We're searching for the biaxial strain in the (0001) plane that gives VInB2O6 (R-3) an in-plane stress of −7.31 GPa, plus or minus 0.70 GPa, by running SevenNet-0 in SevenNet at several settings. We can only run the calculation at a fixed set of settings, namely -2.4, -1.2, +1.2 and +2.4 %.

So first we try +1.2 %. That gives 3.43 GPa. The value so far is too high. We know that more stretching needs more tensile stress, so the next setting should lie on the side that corrects this. That points to −1.2 %, which gives −3.45 GPa. If we draw a straight line through the last two runs, it reaches the target at about −2.5 %. The nearest setting we can use is −2.4 %, and that gives −7.01 GPa. Since this is within the tolerance of the target value, there is no need for another run.

For reference, here is every run in the order it was made.

| strain (%) | in-plane stress (GPa) |
|---|---|
| 1.2 | 3.43 |
| −1.2 | −3.45 |
| −2.4 | −7.01 |